Tuning the band gap of ZnCdO2 (P3m1) by biaxial strain in the (0001) plane

Goal: find the biaxial strain in the (0001) plane at which ZnCdO2 (P3m1) has a band gap of 0.44 eV, within 0.01 eV. We use LAK calculations in VASP 6.6.1. Structure relaxation was done with r2SCAN prior to the calculations listed here. The data set covers 0, +1.5, +3 and +4.5 % and no other settings.

The search begins at +4.5 %, with a result of 0.51 eV.

The first run used a setting at one end of the range. Its result was too high. Only settings on one side are left. The next run uses +1.5 % and gives 0.44 eV. This is within the tolerance. The search ends here.